Here is how I searched 12 crystals that contain potassium for a band gap of 1.808 eV, to within 0.080 eV. Each candidate was calculated separately with PBE in CP2K 2026.2.

The table below lists the formation energy of each candidate, which I took from earlier calculations.

\begin{tabular}{lr}
\hline
candidate & formation energy (eV/atom) \\
\hline
K6TaNbS16 (C2) & -0.81 \\
K3PtO2 (P4\_2/mnm) & -0.96 \\
K3CrAgSeO8 (P3m1) & -1.42 \\
KNa3Ta2Nb2O12 (P-4m2) & -2.60 \\
KLaTi2O6 (I-42m) & -2.98 \\
K2LaAlTe4 (C2/m) & -1.03 \\
K5NaSe3 (P-62m) & -0.93 \\
KNiS2 (C2/c) & -0.64 \\
K6NbAsSe8 (R3) & -0.97 \\
KFe2As2 (I4/mmm) & -0.23 \\
KScCuO3 (Imm2) & -1.75 \\
KNa2AuO2 (Pnnm) & -1.08 \\
\hline
\end{tabular}

Earlier results for crystals that contain potassium show that those with a higher formation energy mostly have a smaller band gap, so I used that to guide my choice. I started with K2LaAlTe4, whose band gap came out at 0.255 eV. That was too low. I tried KNa3Ta2Nb2O12 next, with a formation energy of −2.60 eV/atom, which is lower, and found 1.850 eV. That makes this the crystal I was after, matching 1.808 eV closely enough.